The task is to find the thickness of a film with (0001) faces at which MoPb2 (P6_222) has a surface energy of 0.772 J/m², within 0.008 J/m². The calculations use r2SCAN in the unnamed code. Results can be obtained at 7.6, 10.1, 12.6 and 15.1 Å only.

The first run is at 15.1 Å and gives 0.613 J/m². At the extreme setting of the first run, the value is too low. This leaves settings on one side only. The search moves to 12.6 Å. It gives 0.634 J/m². The value moved the right way but is still short of the target. Going on to 10.1 Å gives 0.670 J/m². The result is still short of the target, though it moved the right way. The next run, at 7.6 Å, gives 0.778 J/m². The result is close enough to the target. No further runs are needed.